Using UPET with PET-OMat-S+D3(BJ), I searched for the pressure at which the lattice parameter c of GaIn3TeSe3 (P3m1) comes to 16.53 Å, within 0.02 Å. For this check, the available settings are 0, 0.5, 1 and 2 GPa, so the answer has to come from one of those.

Starting at 0 GPa gives 16.67 Å. Pressure usually shortens the lattice parameters. Given that the value is too high, 0.5 GPa is the sensible next setting, and it gives 16.53 Å. That is within the tolerance, so the search stops here.